This entry searches 10 crystals of space group Amm2 for one with an electronic permittivity of 6.0, within 0.1. Candidates are calculated one by one with PBEsol in VASP 6.6.1.

Known band gap, taken from earlier calculations, per candidate:

<table>
<tr><th>candidate</th><th>band gap (eV)</th></tr>
<tr><td>AlGa2BN4</td><td>2.47</td></tr>
<tr><td>LiNbO3</td><td>2.41</td></tr>
<tr><td>AlGa3AsP3</td><td>1.17</td></tr>
<tr><td>HfTiSn2O6</td><td>1.92</td></tr>
<tr><td>TiSnO3</td><td>1.18</td></tr>
<tr><td>BaTiO3</td><td>2.10</td></tr>
<tr><td>ScNbF8</td><td>4.20</td></tr>
<tr><td>HfTi3O8</td><td>2.86</td></tr>
<tr><td>Y3BiS2O4</td><td>2.26</td></tr>
<tr><td>BaHf2PbO6</td><td>3.72</td></tr>
</table>

For crystals of space group Amm2, earlier results indicate that the electronic permittivity is mostly lower where the band gap is larger. The search uses this to decide which candidate to try.

1. The first candidate is ScNbF8. Its electronic permittivity is 2.8.
2. Below the target. A smaller band gap is needed, so HfTi3O8 comes next, with 2.86 eV. Its result is 6.0.

This is the crystal searched for. The search ends.